For Li3PSe2S2 (P-42_1m), the thickness of a film with (100) faces giving a minimum direct gap of 2.175 eV, within 0.020 eV, was sought. The runs used r2SCAN in the unnamed code. Before these calculations, all structures had been relaxed with PBE. Runs were available for 6.2, 9.2, 12.3 and 15.4 Å, and only for these.

The search began at 6.2 Å, which gave 2.860 eV. Next came 9.2 Å, which gave 2.423 eV. It was chosen because the first run, made at an extreme setting, had given a value that was too high, leaving settings on one side only. A further step in the same direction, to 12.3 Å, gave 2.247 eV. The last step went the right way but not far enough, so 15.4 Å, further on, was run next. It gave 2.186 eV. This was within the tolerance, and the search ended after four runs.

The following table records every run in the order it was made.

```
thickness (Å)  minimum direct gap (eV)
6.2                              2.860
9.2                              2.423
12.3                             2.247
15.4                             2.186
```